Aim: find the share of Se replaced by Te at which Ge4Se3S (Pm) has a band gap of 0.837 eV (tolerance 0.050 eV). Method: rVV10, run in the unnamed plane-wave code. Calculations are limited to the settings 0, 33.3, 66.7 and 100 %.

At 100 % the result is 0.374 eV. A value below the target at the end of the range leaves only one direction open. The run with 33.3 % comes next and gives 0.729 eV. A straight line through the last two runs reaches the target at about 13 %. Nearest available setting is 0 %, which gives 0.964 eV. Neither 0 % nor 33.3 % is within tolerance, though the target (0.837 eV) lies between their results and the two are neighbouring settings. The closer of the two is 33.3 %, with 0.729 eV. By straight-line interpolation the target would be reached near 18 %.